Screening of crystals that contain manganese for a chosen formation energy

I wanted to find which of 9 crystals that contain manganese has a formation energy of -0.490 eV/atom, within 0.080 eV/atom, calculating the formation energy for one candidate at a time with PBE in VASP 6.6.1. The table below gives the mean nearest-neighbour distance of each candidate, taken from earlier calculations.

\begin{tabular}{lrr}
\hline
candidate & structure & mean nearest-neighbour distance (Å) \\
\hline
Zr3Mn8Al & P3m1 & 2.5287 \\
BaCaMn2O6 & Fm-3m & 2.0964 \\
Mn3Ir & P6\_3/mmc & 2.4597 \\
MnGaNiPt & F-43m & 2.6156 \\
Mn3Ru3Ge2 & Amm2 & 2.5667 \\
Mn2HN & R-3m & 1.9657 \\
Sr2MnCrO6 & P4/mmm & 2.0767 \\
MnFe2Ni7Pd2 & Pmm2 & 2.5343 \\
MnFeNi9Pt & P3m1 & 2.5016 \\
\hline
\end{tabular}

Earlier results for crystals that contain manganese link the two properties: a larger mean nearest-neighbour distance mostly means a higher formation energy. I pick the candidate accordingly. I started with BaCaMn2O6 and obtained -2.149 eV/atom. To bring the value up, I picked MnFe2Ni7Pd2, with a larger mean nearest-neighbour distance (2.5343 Å), and got -0.087 eV/atom. Linear estimate: mean nearest-neighbour distance of about 2.4487 Å. Nearest remaining candidate: Mn3Ir, 2.4597 Å. Result: -0.170 eV/atom. None of the candidates met the target of -0.490 eV/atom. From the search rule and the results of three runs, I expect the wanted crystal to have a mean nearest-neighbour distance between 2.0964 Å and 2.4597 Å. No untried candidate lies in that interval. My closest result is -0.170 eV/atom, for Mn3Ir.